# Searching crystals of three elements for a wanted minimum direct gap

Among 13 crystals of three elements, which one reaches a minimum direct gap of 2.0 eV, to within 0.1 eV? Candidates are calculated one by one with PBEsol+U in VASP 6.6.1. Each candidate's mean atomic mass is already available and appears in the table below.

| candidate | structure | mean atomic mass (u) |
|---|---|---|
| ZnPbTe2 | P-4m2 | 131.9 |
| In6WO12 | R-3 | 56.0 |
| ZnSiAs2 | I-42d | 60.8 |
| ZrTiO4 | P-4m2 | 33.8 |
| Zn5CdS6 | P3m1 | 52.6 |
| Zr3HfO8 | Cmmm | 48.3 |
| Zn5PbS6 | P3m1 | 60.5 |
| MgZnO2 | P-6m2 | 30.4 |
| WMoO6 | P4/mmm | 47.0 |
| Zn2TeS | R3m | 72.6 |
| ZnSiO3 | R-3 | 28.3 |
| ZnSiO3 | Imm2 | 28.3 |
| TaVO5 | Pmc2_1 | 44.6 |

The choice is guided by earlier results for crystals of three elements. In these, crystals with a higher mean atomic mass mostly have a smaller minimum direct gap.

The first candidate is ZnSiAs2, and its minimum direct gap comes out as 1.1 eV. Too low, so I pick TaVO5, whose mean atomic mass is lower at 44.6 u. Its result is 2.0 eV. This is the crystal that was looked for, so the search ends here.